At which biaxial strain in the (0001) plane does the volume per atom of Zn2TeSe (R3m) come to 26.49 Å³, within 0.06 Å³? Calculations with PBE, carried out in CP2K, are used to answer this. A run may be performed at each of the settings -3, -2, -1 and 0 %, but at no other setting.

The search begins at -3 %, where the result is 25.74 Å³.

The current value is too low. It is known that stretching a crystal usually gives it more volume, so the search continues with -1 %, which yields 26.47 Å³. The result agrees with the target of 26.49 Å³ within the tolerance, so the search is complete after two runs.